### A target minimum direct gap among crystals of three elements

This exercise looks for a minimum direct gap of 0.759 eV, within 0.100 eV, among 14 crystals of three elements. Candidates are run one after the other with LDA in SIESTA 5.4.2. Before the calculations, each structure was relaxed using PBEsol. The mean atomic mass of every candidate is already known and is listed below.

| candidate | mean atomic mass (u) |
|---|---|
| NaNbO3 (Pnma) | 32.78 |
| TaInO4 (P2/c) | 59.96 |
| HfTiO4 (P2_1) | 48.39 |
| HfSiC2 (R3m) | 57.65 |
| Pb2SeS (R-3m) | 131.36 |
| ZnGeO3 (C2/m) | 37.20 |
| SiGeO4 (P-42_1m) | 27.45 |
| Sc2BN3 (P6_3mc) | 23.79 |
| NaSi2N3 (Cmc2_1) | 20.20 |
| Zn3HgTe4 (P6_3mc) | 113.39 |
| NaTaO3 (Pnma) | 50.39 |
| MgGeO3 (R-3) | 28.99 |
| MgZn2S3 (P3m1) | 41.87 |
| Pt4SbP7 (R3) | 93.24 |

Earlier results for crystals of three elements show that those with a higher mean atomic mass mostly have a smaller minimum direct gap. This guides the choice of the next candidate.

First we calculate HfSiC2: the minimum direct gap is 1.161 eV.

Since the value is above the target, the next choice is TaInO4, whose mean atomic mass is higher at 59.96 u. The result is 3.654 eV.

Against expectation, TaInO4 moved the result away from the target. The mean atomic mass alone does not decide, and the search continues. We need a lower value and therefore a higher mean atomic mass. The next candidate, Pb2SeS (131.36 u), yields 0.252 eV.

The last two results, joined by a straight line, point to a mean atomic mass near 120.72 u. Running Zn3HgTe4, whose mean atomic mass of 113.39 u is the nearest among those left, gives 0.739 eV.

This is the crystal the search was looking for.